## Finding the pressure at which PdPtGe2 (Pmn2_1) reaches a target density

The aim is the pressure at which PdPtGe2 (Pmn2_1) has a density of 11.485 g/cm³, to within 0.030 g/cm³. Calculations use PBE in GPAW. The choice is limited to 0, 2.5, 5 and 7.5 GPa, since calculations are possible at these settings and at no others.

The first run, at 0 GPa, gives 11.102 g/cm³. It is known that pressure raises the density. Because the current value is too low, the next run used 2.5 GPa and obtained 11.302 g/cm³. The last two runs, joined by a straight line, point to about 4.8 GPa. At 5 GPa, the nearest available setting, the result is 11.488 g/cm³. That result is within the tolerance, and the search stops after three runs.